The Debye temperature of crystals of three elements and the search for a target value

To find the crystal among 15 crystals of three elements whose Debye temperature is 214.9 K, within 20.0 K, the candidates were calculated one by one with UPET at the PET-OMat-S+D3(BJ) level.

For each candidate, the mean atomic mass is already known, as shown in the table below.

```
candidate,structure,mean atomic mass (u)
Hf3Si3N8,Imm2,52
Na2PdC2,P-3m1,35
TaFeSb,half-Heusler,120
Zn2TeSe,P3m1,84
TiCoAs,half-Heusler,61
NaLi5Bi2,P3m1,59
Y2InN3,P-3m1,56
WMo2Si6,C222,60
GaIn3S6,P1,61
Si5CN8,I-4,19
KBaI3,R-3,111
Ga2In3P5,C2,64
Al2AsP,Pmn2_1,40
Mg3ZnO4,Pm-3m,25
In5AsP4,Imm2,77
```

The choice of candidates was guided by earlier results for crystals of three elements, which show that those with a higher mean atomic mass mostly have a lower Debye temperature. The first calculation was done for Mg3ZnO4, and the result is 787.7 K. The result is too high, which points to a higher mean atomic mass. The next candidate is therefore Zn2TeSe, with a mean atomic mass of 84 u, and it gives 226.7 K. That is within the tolerance, which identifies this crystal as the one being searched for.